We look for a crystal with a mean nearest-neighbour distance of 2.664 Å, within 0.020 Å, among 12 crystals that contain platinum. Candidates are calculated one at a time with PBE, using Quantum ESPRESSO. For each candidate, the mean atomic mass is already known and is given in the following table.

| candidate | mean atomic mass (u) |
|---|---|
| K2PtH6 (Fm-3m) | 31.0 |
| K4PtMoF12 (R-3m) | 37.5 |
| TiFeNi3Pt3 (P-4m2) | 108.1 |
| NiPtRu2Si4 (Pm) | 71.0 |
| Pt3Ge2 (Cmcm) | 146.1 |
| Mg2ZnPt3 (R-3m) | 116.5 |
| CoPt (P4/mmm) | 127.0 |
| Pt2Ir (Immm) | 194.1 |
| TiZnPt2 (Heusler) | 125.9 |
| Ni2PdPt (P4mm) | 104.7 |
| CaPt2 (cubic Laves) | 143.4 |
| Ni2PtRuSi4 (Pm) | 65.7 |

Earlier results for crystals that contain platinum show that those with a higher mean atomic mass mostly have a larger mean nearest-neighbour distance. This guides the choice of candidates.

1. A first calculation for TiZnPt2 gives a mean nearest-neighbour distance of 2.707 Å.
2. Since the value is too high, the next choice is TiFeNi3Pt3, with a lower mean atomic mass of 108.1 u. The result is 2.615 Å.
3. From the last two results, a straight line reaches the target at a mean atomic mass of roughly 117.6 u. The remaining candidate closest to this is Mg2ZnPt3, at 116.5 u, and it gives 2.651 Å.

With this result, the search for a crystal near 2.664 Å is complete.